Our aim was to identify, among 11 crystals of three elements, a crystal with a minimum direct gap of 1.65 eV to within 0.30 eV. Each candidate's minimum direct gap was calculated in turn with DD-RSH-CAM in VASP 6.6.1. Before these calculations, the crystal structures had been relaxed with r2SCAN. For each candidate we already had the mean atomic mass, as shown in the following table.

| candidate | structure | mean atomic mass (u) |
|---|---|---|
| Ba3P2O8 | R-3m | 46.3 |
| AlGaO3 | R3c | 28.9 |
| Mg2SeS | P-4m2 | 39.9 |
| Al3InSb4 | I-42m | 85.4 |
| ZnGeO3 | R-3 | 37.2 |
| Mg2SbN3 | Cmc2_1 | 35.4 |
| Al3InAs4 | I-42m | 61.9 |
| HfIrSb | half-Heusler | 164.2 |
| Ga4AsP3 | R3m | 55.8 |
| RbZnF3 | cubic perovskite | 41.6 |
| Mg2TeSe | R-3m | 63.8 |

The selection was guided by the trend seen earlier for crystals of three elements, in which a higher mean atomic mass mostly comes with a smaller minimum direct gap.

1. For Mg2SeS, the first candidate, the minimum direct gap turned out to be 4.57 eV.
2. Since the value lay above the target, the next candidate was Mg2TeSe, which has a higher mean atomic mass of 63.8 u, and its calculation returned 2.11 eV.
3. With the value above the target, we moved to Al3InSb4, whose mean atomic mass of 85.4 u is higher, and found 1.48 eV.

The search therefore stopped with this crystal as the one being looked for.